The search is among 9 crystals that contain sulfur. The target is a minimum direct gap of 0.53 eV, within 0.07 eV. Calculations are made singly, with LDA in FLEUR MaX-R8.1. Relaxation of the structures was done beforehand, with r2SCAN. The mean atomic mass of each candidate is available beforehand. It is shown here.

```
candidate     structure  mean atomic mass (u)
GaPSe2S2             C2                    54
Zn2CdS3            P3m1                    57
GaTlS2           I4/mcm                    85
Li2S           P6_3/mmc                    15
Ge2TeS             R-3m                    76
ZnS              P6_3mc                    49
CdS         zinc blende                    72
Cd3TeSeS           Imm2                    96
Zn3CdTe2S2         Cmm2                    78
```

It has been found for crystals that contain sulfur that, where the mean atomic mass is higher, the minimum direct gap is mostly smaller. This guides the search. The first choice is ZnS, with a result of 1.92 eV. Too high a value is found. Next comes Zn3CdTe2S2, whose mean atomic mass is higher, at 78 u. The result is 0.52 eV. This crystal meets the requirement. The search is finished after two runs.